Using the unnamed code with PBEsol, we calculate the maximum gap near the Fermi level of 16 hafnium-doped crystals, one at a time, looking for a value of 2.238 eV within 0.100 eV.

The following table gives the distance to the site's neighbours for each candidate, as found in earlier calculations.

```
candidate     crystal structure                                                              defect  mean distance to neighbours (Å)
CsLaS2                     R-3m                                          Hf-doped, cell of 28 atoms                           2.5983
YVO4                     I4_1/a                                          Hf-doped, cell of 24 atoms                           1.9631
ScAlInN3                  P-3m1                                          Hf-doped, cell of 48 atoms                           2.2020
LaLuY2O6                     Pm                                          Hf-doped, cell of 30 atoms                           2.1875
LiLaTi2O6                  Pmm2                                          Hf-doped, cell of 40 atoms                           2.0431
LuTa2InO8                    P2                                          Hf-doped, cell of 48 atoms                           2.1018
ZrTiO4                     P2/c                                          Hf-doped, cell of 36 atoms                           2.0655
ScPtSb             half-Heusler                                          Hf-doped, cell of 48 atoms                           2.6889
TiSiC2                      R3m  Hf-doped, −1% biaxial strain in the (0001) plane, cell of 64 atoms                           2.1065
Bi2Sb4Te7Se2                 P1                                          Hf-doped, cell of 30 atoms                           2.8328
Sr3V2O8                    R-3m                                          Hf-doped, cell of 26 atoms                           1.9129
TaNbN2                       Cm                                          Hf-doped, cell of 32 atoms                           2.2428
WSnO5                        Cm                                          Hf-doped, cell of 42 atoms                           2.0496
BaSrZr2O6                 I-42m                                          Hf-doped, cell of 40 atoms                           2.0823
ScTaO4                     Pnc2                                          Hf-doped, cell of 24 atoms                           2.0832
Zr3TiO8                   P-43m                                          Hf-doped, cell of 48 atoms                           1.9912
```

Previous work on hafnium-doped crystals shows that a larger distance to the site's neighbours mostly comes with a smaller maximum gap near the Fermi level, which gives us a sensible order in which to try the candidates.

Our first candidate, Hf-doped Bi2Sb4Te7Se2, gives 0.333 eV. To bring the value up, we pick a crystal with a smaller distance to the site's neighbours: Hf-doped TaNbN2, at 2.2428 Å. This gives 0.480 eV. This is too low, so the next candidate should have a smaller distance to the site's neighbours: Hf-doped Sr3V2O8, with 1.9129 Å. It gives 3.260 eV. A linear estimate from the last two results suggests a distance to the site's neighbours of about 2.0342 Å. Among those left, Hf-doped LiLaTi2O6 is nearest, with 2.0431 Å. Its result is 2.225 eV. This crystal meets the requirement, so no further candidates need to be checked.